Solution: a crystal among crystals of space group C2/c with a set minimum direct gap

We search 10 crystals of space group C2/c for a minimum direct gap of 2.805 eV, allowing 0.100 eV. The candidates are calculated one after another with PBEsol, using Quantum ESPRESSO. Earlier calculations give the volume per atom of each candidate, as listed in the table below.

```json
[
  {"candidate": "Zr3HfSe8", "volume per atom (Å³)": 23.1},
  {"candidate": "GaAuO3", "volume per atom (Å³)": 11.9},
  {"candidate": "Zr3HfO8", "volume per atom (Å³)": 11.0},
  {"candidate": "BiSbO4", "volume per atom (Å³)": 13.1},
  {"candidate": "CaPb2O5", "volume per atom (Å³)": 15.4},
  {"candidate": "Al2O3", "volume per atom (Å³)": 11.7},
  {"candidate": "Zr3HfS8", "volume per atom (Å³)": 20.1},
  {"candidate": "Ta2O5", "volume per atom (Å³)": 12.0},
  {"candidate": "SbO2", "volume per atom (Å³)": 12.9},
  {"candidate": "Nb2O5", "volume per atom (Å³)": 12.0}
]
```

In crystals of space group C2/c, as earlier results show, the minimum direct gap is mostly smaller where the volume per atom is larger. This points to which candidate to take.

The search starts with Al2O3, which gives 4.585 eV. The result is above the target. We therefore turn to a crystal with a larger volume per atom, namely CaPb2O5 (15.4 Å³), and obtain 0.456 eV. The linear estimate from the last two results is a volume per atom of about 13.3 Å³. Of the crystals left, BiSbO4, at 13.1 Å³, is nearest, and it gives 2.751 eV. This is the crystal we were looking for, so the search ends here.